To find out at which biaxial strain in the (0001) plane the minimum direct gap of HfSiC2 (R3m) equals 1.211 eV within 0.010 eV, a series of PBE runs was made in CP2K. The structures used here come from an earlier relaxation with r2SCAN. Runs exist for -2.4, -1.2, 0, +1.2 and +2.4 % and for no other settings.

We start at 0 %, which gives 1.312 eV. This is too high. A single run can't tell us which way to move, so the next run is at +2.4 %, giving 1.417 eV.

A straight line through the last two runs reaches the target at about -2.3 %. The nearest available setting is -2.4 %, which gives 1.213 eV. That is within the tolerance, so the search stops here.